# Screening of crystals that contain titanium with respect to formation energy

The aim was to find which of 10 crystals that contain titanium has a formation energy of -1.8565 eV/atom to within 0.0700 eV/atom. Candidates were calculated one after another with the unnamed plane-wave code at the PBEsol level. The following table lists the candidates together with their volume per atom, taken from earlier calculations.

```
candidate         volume per atom (Å³)
TiVCd (I4mm)                      16.3
HfTi3N4 (P4/mmm)                   9.9
KTi2PC (P4mm)                     21.5
Ti2NbAl5Co4 (Pm)                  13.4
Ti2CoCuSb2 (R3m)                  17.1
TiAlAgRu (I-4m2)                  14.8
TiGeO4 (Pmn2_1)                    9.9
Ti4O (Pm-3m)                      13.9
TiTaW (Imma)                      16.6
TiPd2 (I4/mmm)                    14.9
```

Earlier results for crystals that contain titanium show that those with a larger volume per atom mostly have a higher formation energy. This trend was used to guide the choice of candidates.

The first candidate was Ti4O, for which a formation energy of -1.1807 eV/atom was obtained. The value being above the target, the next candidate was HfTi3N4, which has a smaller volume per atom (9.9 Å³). It gave -1.8847 eV/atom. With this value, the crystal sought was found, and no further candidates were examined.